At which shear strain between [11-20] and [0001] does the band gap of Ga3AsP2 (P3m1) reach 2.090 eV, within 0.020 eV? Calculations with GLLB-SC in GPAW answer this. The crystal structures were relaxed beforehand with PBEsol. Runs are possible only at 0, +1.5, +3 and +4.5 %.

At +4.5 %, the first run yields 1.754 eV. The first run sat at the edge of the available settings. Its value came out too low. All remaining candidates lie on one side, and +3 % is next. It yields 1.896 eV.

The last two runs, joined by a straight line, hit the target near +1.0 %. The closest available setting is +1.5 %, which gives 2.022 eV. A straight line through the last two runs reaches the target at about +0.7 %. The nearest available setting is 0 %. It gives 2.081 eV. The tolerance is met, so the search ends. It took four runs in total.

The table gives each run in the sequence in which it was done.

```
strain (%)  band gap (eV)
4.5                 1.754
3                   1.896
1.5                 2.022
0                   2.081
```